For SnSe2 (CdI2 type), I searched for the pressure that brings the minimum optical phonon frequency to 135.7 cm⁻¹ ± 0.9 cm⁻¹. All runs used PBE+D3(BJ) in GPAW 26.7.0. Only the settings 0, 1, 2 and 4 GPa are open to me for calculations.

I began with a run at 0 GPa, which gave 124.3 cm⁻¹. Because the first result was too low at the extreme setting, only one side of the range is left to search. I took 2 GPa next and obtained 135.1 cm⁻¹. The result lies within the tolerance of the target, so no further runs are needed.